The aim is to find, among 11 crystals that contain germanium, one with a band gap of 3.01 eV (tolerance 0.10 eV). Candidates are calculated one by one using mBJ in VASP. Structures were taken as relaxed with PBEsol prior to the calculations reported here. Known values of mean atomic mass for all candidates:

```
candidate     structure  mean atomic mass (u)
ZnGeAsP      I2_12_12_1                  61.0
Ge2Sb2Te3S2          Cm                  92.9
HfSiGeSnO8         Pmmm                  43.8
GeSnO4           Pmn2_1                  42.6
HfSi2GeO8            Pm                  36.3
GeTe          rock salt                 100.1
ZnCdGeO4         Pmc2_1                  44.9
Mg8GeSn3          Pm-3m                  51.9
HfGe2SnO6          P4/m                  53.8
Ge4SnTe2Se3         R3m                  90.1
SiGePb2O8            P3                  53.6
```

Earlier work on crystals that contain germanium suggests that their mean atomic masses and band gaps mostly move in opposite directions, a higher mean atomic mass going with a smaller band gap. That guided the selection here.

HfSiGeSnO8 is calculated first and gives 3.19 eV.

The value is above the target, so ZnCdGeO4 is chosen for its higher mean atomic mass of 44.9 u. Its result is 2.94 eV.

This crystal is therefore the one sought, and the search ends here.